**On the choice of pressure that gives H4CSN2 (Pnma) a desired band gap**

The question here is at which pressure the band gap of H4CSN2 (Pnma) reaches 2.727 eV, within 0.030 eV, and calculations with LDA in VASP are used to answer it. Before these calculations were made, the structures had been relaxed with a different method, HSE06+D3. It should be kept in mind that the available settings are restricted to 0, 2, 4, 6 and 8 GPa, and no calculation can be performed between or beyond them.

The search opens with a run at 0 GPa, which gives 3.252 eV. The search began at an end of the available settings, where the result proved too high. With every remaining option on the opposite side, the natural next step was 2 GPa, and it produced 3.030 eV.

A linear estimate from the last two results places the target at about 4.7 GPa, so the next run is made at 4 GPa, the closest setting available, and gives 2.908 eV. Moving on in the same direction, as the last step did not go far enough, we reach 8 GPa, where the calculation gives 2.708 eV. The result falls within the tolerance of the target, and the search is complete after four runs.